Among 11 crystals of space group Pmm2, one with a formation energy of −0.473 eV/atom is sought. The tolerance is 0.100 eV/atom. Candidates are calculated one after the other with r2SCAN in VASP 6.6.1. For each candidate, the mean nearest-neighbour distance is known from previous calculations. The table collects these values.

```
candidate    mean nearest-neighbour distance (Å)
W2SiGe                                      2.52
AlIn5Sb2As4                                 2.62
AlGaIn2Sb4                                  2.72
CaZn3O4                                     2.01
TaNbW2C2N2                                  2.21
Ga4SbAs2N                                   2.34
Ba2CdGeO5                                   2.11
Zr3NbO8                                     2.05
Ba2TiPbO6                                   2.15
SiGe7                                       2.43
ZrTiSi2                                     2.65
```

Earlier results for crystals of space group Pmm2 show a trend. Those with a larger mean nearest-neighbour distance mostly have a higher formation energy. This guides the choice. The rule applies only to crystals of space group Pmm2.

First candidate: Zr3NbO8. The calculation gives −3.468 eV/atom. The result is too low. Next comes ZrTiSi2, with a larger mean nearest-neighbour distance of 2.65 Å. Its value is −0.518 eV/atom. This crystal is the one sought. The search ends.